Here the task is to find the uniaxial strain along x that brings the shortest interatomic distance of BN (P6_3/mmc) to 1.451 Å, with a tolerance of 0.001 Å. The runs are done with r2SCAN+rVV10 in the unnamed code. Runs are possible at -0.92, -0.88, 0, +2.85 and +5.35 %, and at no other settings.

My first calculation is at -0.88 %. It gives 1.436 Å.

I have a value that is too low. Because stretching a crystal usually moves its atoms apart, the next setting to try is +2.85 %, and it yields 1.451 Å.

That meets the target 1.451 Å within the tolerance, and I stop.